We searched for the biaxial strain in the (001) plane that brings the minimum direct gap of SiGe5N8 (Pm) to 2.234 eV within 0.010 eV, calculating each setting with PBE in GPAW. Calculations are available only at -0.8, 0, +0.8 and +1.6 %, so the answer is limited to these settings.

At 0 %, the starting point, the result is 2.156 eV. This is too low, and since one run does not show which way to go, we made a second run at -0.8 %, which gives 2.228 eV. This is within the tolerance, which ends the search after two runs.